11 crystals that contain nitrogen are candidates. Target transverse speed of sound: 3.79 km/s, within 0.10 km/s. Each is calculated in turn with PBEsol in VASP. Mean atomic mass is known for all candidates and listed here:

```
candidate,mean atomic mass (u)
Ge3N4 (I-43d),39.13
Al2BN3 (P3m1),17.80
ScAl3N4 (Pm-3m),22.74
Sc2AlN3 (I4/mmm),26.49
AgPN2 (I-42d),41.71
TaMo2N3 (R32),69.15
Hf2TeN2 (P-3m1),102.52
ScInN2 (P4/mmm),46.95
Ta5NbN6 (P-62m),90.14
AlIn3N4 (P-43m),53.43
Sr2SiCN4 (C2/m),33.92
```

Earlier results for crystals that contain nitrogen show that those with a higher mean atomic mass mostly have a lower transverse speed of sound. This guides the choice. The first candidate, Hf2TeN2, gives 2.69 km/s. The result is too low, so Ta5NbN6 follows, its mean atomic mass lower at 90.14 u. Result 3.81 km/s. This crystal meets the target of 3.79 km/s within tolerance. Search ends.